## Mean nearest-neighbour distance of TaNbO5 (Immm) as a function of pressure

At which pressure does TaNbO5 (Immm) reach a mean nearest-neighbour distance of 1.9223 Å, to within 0.0007 Å? This is settled by AM05 calculations run in SIESTA 5.4.2. We can run at 0, 1.5, 3 and 4.5 GPa, with nothing in between.

At 0 GPa, the first calculation returns 1.9308 Å. With the value too high and the fact that pressure usually brings the atoms closer together, 1.5 GPa is the next setting to run. It yields 1.9267 Å. The target should fall at about 3.1 GPa, going by a straight line through the last two runs. 3 GPa is the nearest available choice and gives 1.9223 Å. This meets the tolerance. Search finished.